The search covers 11 crystals of space group P3m1, looking for a maximum zone-centre phonon frequency without LO shift of 125 cm⁻¹ within 10 cm⁻¹. I calculated the maximum zone-centre phonon frequency without LO shift for one candidate at a time, with PBEsol in GPAW.

What we did know from the start is the mean atomic mass of each crystal:

```
candidate	mean atomic mass (u)
ZrWC	95.69
ZnCdHgSe3	102.55
Mg3Te2Se	67.85
CdSnPbTe3	136.85
AlIn2AsP2	65.58
HfTiSO	68.60
ZnSnAsP	72.50
NaLi5Bi2	59.46
Cd2Hg2Te3Se	135.97
Cu2BrCl	60.61
Ga2InSbAs2	87.64
```

Earlier results for crystals of space group P3m1 show that those with a higher mean atomic mass mostly have a lower maximum zone-centre phonon frequency without LO shift. That gives a sensible way to choose which candidate to try.

1. Starting with AlIn2AsP2, the calculated maximum zone-centre phonon frequency without LO shift is 372 cm⁻¹.
2. That is too high, so the next candidate should have a higher mean atomic mass: ZnCdHgSe3, with a mean atomic mass of 102.55 u. It gives 216 cm⁻¹.
3. Too high, so the next choice is a crystal whose mean atomic mass is higher. That is Cd2Hg2Te3Se, at 135.97 u, and it comes out at 167 cm⁻¹.
4. The value is too high. Going to a higher mean atomic mass leads to CdSnPbTe3 at 136.85 u, which gives 130 cm⁻¹.

That is close enough to 125 cm⁻¹, so the search stops with this crystal.